### Exercise: setting the density of TiPtGe (half-Heusler) by changing the share of Ge replaced by Si

At which share of Ge replaced by Si does the density of TiPtGe (half-Heusler) reach 9.0 g/cm³, within 0.1 g/cm³? We answer this with PBEsol calculations in the unnamed code. The available runs cover 0, 25, 50, 75 and 100 %, and no other settings.

The first run, at 75 %, gives 9.3 g/cm³.
We are above the target. To find out which direction helps, we run at 50 % as well, which gives 9.6 g/cm³.
That moved away from the target. We therefore turn around and try 100 %, which gives 9.0 g/cm³.
This is within the tolerance, so the search ends here.